**Solving for the biaxial strain in the (010) plane at which Cu2Ir2W3Mo (Pm) reaches a target strain normal to the plane**

The target is a strain normal to the plane of -1.05 % for Cu2Ir2W3Mo (Pm), within 0.20 %. The setting to vary is the biaxial strain in the (010) plane. Each run uses r2SCAN in VASP 6.6.1. Only the following settings can be computed: -3, -1.5, +1.5 and +3 %.

First run: at -1.5 %, the value is 0.99 %. The value so far is too high. We know that a crystal that is stretched in a plane usually gets thinner across it. The next setting is therefore +3 %. It gives -2.14 %. A straight line through the last two runs reaches the target at about +1.4 %. The nearest available setting is +1.5 %. It gives -1.03 %. -1.03 % is close enough to -1.05 %. The search ends at +1.5 %, after three runs.